# Searching crystals with the half-Heusler structure that contain phosphorus for a target minimum optical phonon frequency

Target: a minimum optical phonon frequency of 195 cm⁻¹, within 6 cm⁻¹. Candidates: 8 crystals with the half-Heusler structure that contain phosphorus. I calculate them one by one with PET-OMat-S, in UPET 0.3.1.

Known bulk moduli of the candidates, from earlier calculations:

```
candidate  bulk modulus (GPa)
TmNiP                  122.98
TiCoP                  182.78
NbFeP                  193.79
VFeP                   205.39
ZnCuP                   88.95
ZrCoP                  170.02
MnPtP                  121.71
NaZnP                   46.58
```

Among crystals with the half-Heusler structure that contain phosphorus, a higher bulk modulus has mostly gone with a higher minimum optical phonon frequency in earlier results. This guides my choice.

I start with TiCoP. Its minimum optical phonon frequency comes out at 303 cm⁻¹. The result is above the target, so the next pick has a lower bulk modulus. That is ZnCuP, with 88.95 GPa, and it gives 108 cm⁻¹. Linear estimate: the target lies near a bulk modulus of 130.81 GPa. The closest remaining candidate is TmNiP (122.98 GPa), which gives 198 cm⁻¹. So this is the one, and I stop here.